# Biaxial strain in the (0001) plane and the density of ZrHf2Se5S (P3m1): locating a target value

Exercise: at which biaxial strain in the (0001) plane does the density of ZrHf2Se5S (P3m1) reach 6.83 g/cm³, within 0.02 g/cm³? We answer this with calculations using vdW-DF-C09 in SIESTA 5.4.2. The runs can be done at -1.6, -0.8, 0, +0.8 and +1.6 %. No other settings are possible.

At 0 %, the first calculation gives 6.66 g/cm³.

We have a value that is too low. It is known that stretching a crystal usually lowers its density. This points to −0.8 % as the next setting. That run gives 6.74 g/cm³.

Draw a straight line through the last two results. It meets the target near −1.70 %. We run at −1.6 %, the closest setting. The result is 6.83 g/cm³.

This is within the tolerance, so the search ends.